# Finding a crystal of chosen effective electron mass among crystals that contain cadmium

Among 10 crystals that contain cadmium, the task is to find a crystal whose effective electron mass is 0.14 mₑ to within 0.01 mₑ. The effective electron mass is calculated with WC, in SIESTA, candidate by candidate. Earlier calculations give the following band gap for each candidate.

```
candidate	structure	band gap (eV)
Cd5SeS4	Cm	1.0
Cd5Se4S	I-4m2	0.7
Cd8Se3S5	P3m1	0.7
HfCdN2	I4_1/amd	0.7
MgCd2HgTe4	Cm	0.8
ZnCd2HgS4	P1	1.0
Mg2Cd3Te5	R3m	1.1
Mg3CdSeS3	R3m	2.4
MgZn2Cd2S5	R3m	1.6
Cd3HgSeS3	P3m1	0.5
```

The choice is guided by earlier results for crystals that contain cadmium: where the band gap is larger, the effective electron mass is mostly larger too.

1. The first candidate is Cd8Se3S5, with an effective electron mass of 0.09 mₑ.
2. The last result is too low, so a crystal with a larger band gap comes next: Mg2Cd3Te5, at 1.1 eV. It gives 0.10 mₑ.
3. Below target. Next is MgZn2Cd2S5, whose band gap is larger, at 1.6 eV. It returns 0.17 mₑ.

Search closed without a match. On the results so far and the rule guiding the search, the wanted crystal should have a band gap between 1.1 eV and 1.6 eV, but none of the untried candidates falls within that range. The nearest result was that of MgZn2Cd2S5, at 0.17 mₑ.